The task is to find, among 12 crystals of two elements, a crystal whose band gap is 1.44 eV within 0.30 eV. Each candidate is calculated in turn with LDA, using PySCF 2.15.1. It should be borne in mind that the atomic positions and cell shapes come from a prior relaxation with HSE06+D3. The mean atomic mass of each candidate is already known and is given in the table below.

```
candidate          mean atomic mass (u)
ZrSe2 (CdI2 type)                  83.1
NiO2 (CdI2 type)                   30.2
SnS2 (CdI2 type)                   60.9
Te2C (rutile)                      89.1
CO2 (rutile)                       14.7
InSe (P6_3/mmc)                    96.9
CO2 (Pa-3)                         14.7
HfS3 (P2_1/m)                      68.7
Bi2Te3 (R3m)                      160.2
SbS2 (C2/m)                        62.0
HgCl2 (fluorite)                   90.5
HgCl2 (Pnma)                       90.5
```

Among crystals of two elements, a higher mean atomic mass has mostly gone with a smaller band gap in earlier results, and this guides which candidate to try.

Starting with InSe, the calculation gives 0.24 eV.

That is too low, so we turn to a crystal with a lower mean atomic mass: ZrSe2, whose mean atomic mass is 83.1 u. It gives 0.28 eV.

The target has not been reached, and so the next choice is HfS3, with a lower mean atomic mass (68.7 u). This gives 0.96 eV.

A straight line through the last two results puts the target at a mean atomic mass of about 58.5 u. Of the candidates left, SnS2 (60.9 u) comes nearest, and it gives 1.31 eV.

This is the crystal that meets the target of 1.44 eV, and we stop after four runs.